**Finding the pressure at which CuAgSn (I4mm) has the desired lattice parameter c**

This search concerns CuAgSn (I4mm): which pressure brings its lattice parameter c to 8.349 Å, within 0.007 Å? Each run is a calculation with r2SCAN in VASP 6.6.1. Runs can be carried out at the following settings only: 0, 4, 8 and 16 GPa.

Starting at 16 GPa, the result is 8.250 Å. It is known that pressure usually shortens the lattice parameters. With the current value too low, this points to 8 GPa as the next setting, which gives 8.316 Å. By a linear estimate from the last two runs, the target lies near 4.0 GPa. The closest available setting, 4 GPa, gives 8.345 Å. The target is 8.349 Å, and this result falls within the tolerance. The search ends after three runs.